We look for the biaxial strain in its plane that gives VAsBr (single layer) a maximum atomic spin moment of 0.394 μB, to within 0.004 μB. Each run is a PBEsol calculation in VASP 6.6.1. The choice of settings is fixed. Calculations can be done at 0, +1, +2 and +3 %, and at no other values.

The search begins at 0 %, with a result of 0.480 μB.

At the end of the range, the first run gave a value that is too high. That leaves settings on one side only. Next is +1 %, which gives 0.444 μB.

By a straight line through the last two points, the target lies at about +2.4 %. The run at +2 %, the nearest setting, gives 0.418 μB.

The linear estimate from the last two runs is +2.9 %. Nearest to that is +3 %, which gives 0.393 μB.

Close enough. The target of 0.394 μB is reached, and the search ends after four runs.

The next table collects the runs described above. Their order is the order in which they were made.

| strain (%) | max. spin moment of an atom (μB) |
|---|---|
| 0 | 0.480 |
| 1 | 0.444 |
| 2 | 0.418 |
| 3 | 0.393 |